Finding the biaxial strain in the (001) plane at which ZrTaCo4Si4 (Cmmm) reaches a wanted in-plane stress

This search targets an in-plane stress of -3.54 GPa (within 0.80 GPa) for ZrTaCo4Si4 (Cmmm), varying the biaxial strain in the (001) plane. All runs use r2SCAN in the unnamed plane-wave code. Runs can be performed at -1.6, -0.8, +0.8 and +1.6 %, but not at any intermediate setting.

A first run at +1.6 % gives 7.07 GPa. The value we have is too high, and more stretching needs more tensile stress. This places the next run at +0.8 %, which returns 3.66 GPa. A linear estimate from the last two results points to about -0.89 %, so we run at -0.8 % and obtain -3.90 GPa. That result meets the target of -3.54 GPa within the tolerance, and we stop after three runs.